### AlIn5As2P4 (P3m1): reaching a set volume per atom by adjusting biaxial strain in the (0001) plane

The aim of this search is the biaxial strain in the (0001) plane that brings the volume per atom of AlIn5As2P4 (P3m1) to 24.831 Å³ within 0.050 Å³. All runs use GFN1-xTB in tblite. I have set up calculations at -3, -2, -1 and 0 % only. Settings between these values are not possible.

I started at 0 %, which gives 25.822 Å³. The value so far was too high. Since stretching a crystal usually gives it more volume, I moved to −2 %, on the side this points to, and obtained 25.156 Å³.

From a straight line through the two most recent points, the target should be near −3.0 %. Running at −3 %, the closest available setting, gives 24.829 Å³. This meets the target within the tolerance, so I concluded the search after three runs.